The question is which biaxial strain in the (10-10) plane brings the volume per atom of Cu3TeS3Cl (R3m) to 20.51 Å³, within 0.04 Å³. Calculations with PBE in VASP 6.6.1 answer it. The available settings are limited to -2.4, -1.6, -0.8 and 0 %.

Starting at 0 %, the calculation gives 20.62 Å³. The last result was too high. Given that stretching a crystal usually gives it more volume, -0.8 % is chosen next. It yields 20.44 Å³. Result: no suitable setting. The target, 20.51 Å³, is bracketed by -0.8 % and 0 %, which are adjacent among the available settings. Neither is within tolerance. The nearest value, 20.44 Å³, comes from -0.8 %. Interpolating linearly gives about -0.49 %.